The share of S replaced by Se at which LuS (rock salt) reaches a desired volume per atom

We look for the share of S replaced by Se that brings the volume per atom of LuS (rock salt) to 20.72 Å³, within 0.10 Å³, using PET-MAD-S 1.6 calculations in UPET. Each candidate setting must come from this list: 0, 25, 50, 75 and 100 %.

We start at 0 % and obtain 19.39 Å³.

No setting lies past the first one, and that first run gives a value that is too low. The search therefore turns to the remaining side and tries 50 %, which produces 20.76 Å³.

With 20.76 Å³ at 50 %, the search reaches its goal of 20.72 Å³ after two runs.